Screening crystals of three elements for a target volume per atom

The aim is to find which of 12 crystals of three elements has a volume per atom of 30.153 Å³, within 0.800 Å³. The volume per atom is calculated with WC in GPAW, one candidate at a time. The table below gives the known mean atomic mass of every candidate.

```
candidate,structure,mean atomic mass (u)
YSc2N3,Immm,37
CaFe2As2,I4/mmm,60
ZrTiO4,I-4m2,34
SrMgF4,P4/mmm,31
LaCu2Ge2,I4/mmm,82
In3SbAs2,P3m1,103
In3Sb2As,I-4m2,110
Mg4PI5,P-62m,76
LaRu2Ge2,I4/mmm,97
Hg2SnS3,P-3m1,103
LaScO3,P3m1,46
WSiC2,P3m1,59
```

The search is guided by a trend seen in earlier results for crystals of three elements, where a higher mean atomic mass mostly comes with a larger volume per atom. The search starts with SrMgF4. Its calculated volume per atom is 12.967 Å³. The result lies below the target, so the next choice is LaRu2Ge2, with a higher mean atomic mass of 97 u. This gives 18.460 Å³. As the result falls short of the target, we turn to a crystal with a higher mean atomic mass, namely In3Sb2As (110 u), which yields 32.234 Å³. The value is above the target. The next candidate therefore has a lower mean atomic mass: In3SbAs2, at 103 u, gives 30.100 Å³. This crystal meets the requirement, and the search is complete after four runs.